Among 14 crystals that contain nitrogen, a crystal is sought whose band gap equals 4.524 eV, within 0.200 eV. Each candidate is calculated in turn with PW91 in GPAW. Each candidate's mean nearest-neighbour distance, from earlier calculations, appears in the table below.

| candidate | mean nearest-neighbour distance (Å) |
|---|---|
| AlBPN (P3m1) | 1.7767 |
| SrZrN2 (R-3m) | 2.3709 |
| HfTaCN (P3m1) | 2.2366 |
| GaN (wurtzite) | 1.9869 |
| InN (rock salt) | 2.3483 |
| Si3N4 (P6_3/m) | 1.7487 |
| ScInN2 (P4/mmm) | 2.2942 |
| BN (zinc blende) | 1.5684 |
| GaAlN2 (P4/mmm) | 2.0939 |
| MgSnN2 (I-42d) | 2.0937 |
| BN (wurtzite) | 1.5653 |
| NbN (WC type) | 2.2306 |
| InN (wurtzite) | 2.1775 |
| Ga6AsN5 (P31m) | 2.0325 |

Previous results show a trend within crystals that contain nitrogen: a larger mean nearest-neighbour distance mostly goes with a smaller band gap. The search uses this to choose.

For the first candidate, InN (wurtzite), the band gap comes out as 0.000 eV. A smaller mean nearest-neighbour distance is needed after this low result, and BN (wurtzite), at 1.5653 Å, is calculated next, giving 5.255 eV. From a straight line through the two latest points, a mean nearest-neighbour distance of about 1.6505 Å is expected to meet the target. Next comes BN (zinc blende), whose mean nearest-neighbour distance of 1.5684 Å is the closest available, with a result of 4.517 eV. The result matches the target of 4.524 eV within the tolerance, so this is the crystal that was looked for.